HfO2 (Pca2_1): biaxial strain in the (001) plane for a specified mean nearest-neighbour distance

For HfO2 (Pca2_1), the biaxial strain in the (001) plane giving a mean nearest-neighbour distance of 2.028 Å, within 0.001 Å, is located through LDA calculations in SIESTA. The answer must come from runs at -1.5, -0.75, 0, +0.75 and +1.5 %, since these are the only settings that can be computed.

Starting at 0 % gives 2.040 Å. The current value is too high, and stretching a crystal usually moves its atoms apart. The search therefore moves to -0.75 %. The result there is 2.034 Å. From a straight line through the last two points, the target lies near -1.50 %. At -1.5 %, the nearest setting, the result is 2.028 Å. The target is met within the tolerance, which ends the search.